Our task is to find, among 10 crystals that contain aluminium, a crystal whose formation energy equals -1.058 eV/atom within 0.050 eV/atom. Calculations with PBEsol in Quantum ESPRESSO 7.5 are carried out for one candidate at a time.

Earlier calculations provide the volume per atom for every candidate. These values are collected below.

| candidate | structure | volume per atom (Å³) |
|---|---|---|
| Al2Ru | CdI2 type | 14.69 |
| TiAl2CoNi2 | Amm2 | 12.23 |
| AlRuBi2O6 | R-3 | 11.46 |
| AlGa2In2As5 | R3m | 24.91 |
| AlGa3In4N8 | P3m1 | 13.24 |
| AlIn2P2N | P3m1 | 20.19 |
| Y2AlInN4 | P2/m | 12.38 |
| ZnAl2SiO6 | P4/mmm | 9.59 |
| YSc2AlN4 | Pmm2 | 11.42 |
| GaAlN2 | R3m | 10.95 |

The choice is guided by a tendency seen in earlier results for crystals that contain aluminium: a larger volume per atom mostly goes with a higher formation energy.

The search starts at AlGa2In2As5, whose calculated formation energy is -0.262 eV/atom. The value lies above the target, which points to a crystal with a smaller volume per atom. For AlIn2P2N, with 20.19 Å³, the result is -0.156 eV/atom. The result for AlIn2P2N does not follow the expected tendency, moving away from the target. We conclude that the volume per atom is not all that counts and carry on. As the result is too high, we proceed to Y2AlInN4, whose volume per atom of 12.38 Å³ is smaller. The calculation gives -1.099 eV/atom. The value is within the tolerance of the target, and this crystal is the one sought.